# Which pressure brings CeO2 (fluorite) to the wanted electronic permittivity?

This report tracks a search: we vary the pressure for CeO2 (fluorite) until its electronic permittivity reaches 7.74 within 0.01, calculating with PBEsol in VASP 6.6.1. We restrict the search to 0, 2, 4 and 6 GPa, since the setup allows runs at these settings only.

The first run, at 0 GPa, gives 7.82. At the outermost setting the first run gives a value that is too high. The remaining candidates all lie on one side, and the next run, with 2 GPa, gives 7.78. By a linear estimate, the target lies at about 4.0 GPa. The run at 4 GPa, the nearest available setting, gives 7.74. This is within the tolerance, so the search ends.